Target surface energy in films with (11-20) faces: candidate search

Among 13 films with (11-20) faces, one with a surface energy of 1.549 J/m² ± 0.090 J/m² is sought. Each candidate is calculated in turn, using PET-OMAD-S+D3(BJ) in UPET 0.3.1. For each candidate, the mean nearest-neighbour distance is already available from earlier calculations. Values are listed below.

```
candidate          crystal structure    film  mean nearest-neighbour distance (Å)
Al2CS(11-20)                     R3m   8.7 Å                                 2.00
In2AsP(11-20)                    R3m   8.5 Å                                 2.55
YScInN3(11-20)                  P3m1   6.7 Å                                 2.14
GaInO3(11-20)                    R3c   7.9 Å                                 1.95
Hg5Te2Se2S(11-20)                R3m   8.8 Å                                 2.60
Hg3TeS2(11-20)                  P3m1   4.3 Å                                 2.50
GaP(11-20)                  wurtzite   5.7 Å                                 2.32
TiSi3C4(11-20)                  P3m1   4.7 Å                                 1.83
SrIn2P2(11-20)              P6_3/mmc   4.1 Å                                 2.58
Cd2TeSe(11-20)                  P3m1   6.6 Å                                 2.63
AlP(11-20)                  wurtzite  11.7 Å                                 2.33
ZnSiN2(11-20)                    R3m   6.1 Å                                 1.74
MgZnHgS3(11-20)                 P3m1   4.0 Å                                 2.28
```

For films with (11-20) faces, earlier results indicate that surface energies mostly fall as mean nearest-neighbour distances rise. Candidates are chosen accordingly.

First candidate: SrIn2P2(11-20). Its surface energy is 0.952 J/m². The value is too low. AlP(11-20), with a smaller mean nearest-neighbour distance of 2.33 Å, comes next and gives 1.216 J/m². The last two results, joined by a straight line, place the target near a mean nearest-neighbour distance of 2.01 Å. Al2CS(11-20), with 2.00 Å, is closest of those left. Result: 1.585 J/m². This crystal matches the target of 1.549 J/m². The search ends after three runs.